### The mean nearest-neighbour distance of crystals that contain rhodium: a search for a set value

We look for a mean nearest-neighbour distance of 2.670 Å, within 0.020 Å, among 17 crystals that contain rhodium. Each candidate is calculated separately. The method is MACE-MPA-0, the program MACE.

The known values of the mean atomic mass are these:

```
candidate,structure,mean atomic mass (u)
Al2CuRh,Heusler,55.1
EuRh2SiAs,Cmcm,92.2
Fe3Rh,Fm-3m,67.6
LaRh2Si2,I4/mmm,80.2
GdRh3B,Pm-3m,95.4
Pd3Rh5Mo,Imm2,103.3
NbCo2Rh,P4/mmm,78.4
Fe7RhRe4Si4,P-43m,84.4
MnRh,CsCl type,78.9
In3Rh2,P-3m1,110.1
Zn2RhRu,Heusler,83.7
Al3RhRu2,P-3m1,64.3
NiRh2Sn,Heusler,95.8
MgMnRh4O8,F-43m,44.2
RhTe,NiAs type,115.3
VRh3,P6_3/mmc,89.9
Ni2Rh3,C2/m,85.2
```

Earlier results hold a useful hint for crystals that contain rhodium. Those with a higher mean atomic mass tend to have a larger mean nearest-neighbour distance. So the mean atomic mass guides the search.

1. The first candidate is NbCo2Rh. Its mean nearest-neighbour distance comes out as 2.645 Å.
2. The result is too low. A crystal with a higher mean atomic mass should help. We choose LaRh2Si2, at 80.2 u, and get 2.592 Å.
3. The rule of thumb did not work for LaRh2Si2. Its result lies further from the target. The mean atomic mass is only part of the story. We go on. With the value below the target, we turned to VRh3, whose mean atomic mass is higher at 89.9 u, giving 2.666 Å.

It is within the tolerance, so the search ends with this crystal.